The task is to find, among 15 crystals of three elements, one with a band gap of 5.54 eV, within 0.20 eV. Candidates are calculated one after another with LDA in CP2K. The crystal structures used here had been relaxed beforehand with PBE. For all candidates, the mean atomic mass is known in advance:

| candidate | structure | mean atomic mass (u) |
|---|---|---|
| LaGaO3 | R-3c | 51.33 |
| ScInO3 | P6_3/mmc | 41.55 |
| CoAgAs2 | P-3m1 | 79.16 |
| YSc4N5 | Immm | 33.88 |
| MgTi2O5 | Cmcm | 25.00 |
| YGaN2 | P4/mmm | 46.66 |
| Sc4Zr3O12 | R-3 | 33.97 |
| Zr3Si3N8 | Pm | 33.57 |
| YAl3N4 | Cmmm | 28.23 |
| Cr6GaBi | P-6m2 | 73.83 |
| YScN2 | C2/m | 40.47 |
| Na2SO4 | Fddd | 20.29 |
| AlHO2 | Pnma | 15.00 |
| VMnBi2 | P-3m1 | 130.96 |
| AlIn2P3 | P-3m1 | 58.26 |

Earlier results for crystals of three elements show that those with a higher mean atomic mass mostly have a smaller band gap, and we use this to guide the choice. LaGaO3 is the first candidate. Its result is 3.14 eV. This is too low, so we move to a crystal with a lower mean atomic mass: Na2SO4, with 20.29 u. It gives 4.60 eV. The value is too low. AlHO2, whose mean atomic mass is lower at 15.00 u, comes next and gives 5.42 eV. The result is within the tolerance, so this is the crystal we were looking for.